I wanted to find the thickness of a film with (11-20) faces at which ZnS (R3m) had an electron affinity of 3.22 eV, to within 0.02 eV, and ran PBE calculations in VASP to find it. I was limited to runs at 3.8, 5.8, 7.7 and 9.6 Å, so no intermediate settings were tried.

The starting point was 5.8 Å, and the run there gave 3.55 eV. The value was above the target, but a single run gave no direction, so I tried 7.7 Å as well. That gave 3.62 eV. The step had been in the wrong direction, so I turned around and ran 3.8 Å on the other side. That gave 3.23 eV. The result was within the tolerance, which ended the search after three runs.